Screening crystals that contain germanium for a set bulk modulus

Among 11 crystals that contain germanium, we search for one with a bulk modulus of 222 GPa, within 7 GPa, calculating each candidate in turn with MACE-MPA-0+D3(BJ) in MACE. Earlier calculations already give the formation energy of each candidate, listed below.

```
candidate    structure  formation energy (eV/atom)
SiGeSn2O8           C2                     -1.9565
MgGeN2             R3m                     -0.5450
LaTaGe2O8        I-4m2                     -2.5157
ZrGeO4          P4/nbm                     -2.7329
Hg2GeSnAsP3         P1                      0.0562
ZrTi3Ni4Ge4      P-43m                     -0.6786
Mg4GeSnO8         P2/m                     -2.4933
GeSnSb4Te8          Cm                     -0.1553
InGeTe3            R-3                     -0.1708
SiGeSn2O8         P2_1                     -2.0930
SiGeSnN4            Pm                     -0.3271
```

Earlier data on crystals that contain germanium suggest that the formation energy and the bulk modulus move apart: a higher formation energy mostly comes with a lower bulk modulus. The choice of candidates follows this.

The search starts with Hg2GeSnAsP3. Its bulk modulus is 71 GPa. Too low. We turn to SiGeSn2O8 (P2_1), whose formation energy is lower at -2.0930 eV/atom, and obtain 213 GPa. The last two results, joined by a straight line, suggest a formation energy of about -2.2292 eV/atom. Among those left, Mg4GeSnO8 (-2.4933 eV/atom) fits best. Its result is 145 GPa. Mg4GeSnO8 goes the wrong way, which shows that the formation energy alone does not decide the outcome. We carry on. Since the value lies below the target, we choose ZrGeO4 for its lower formation energy, -2.7329 eV/atom. Its result is 227 GPa. That matches the target of 222 GPa, and the search ends after four runs.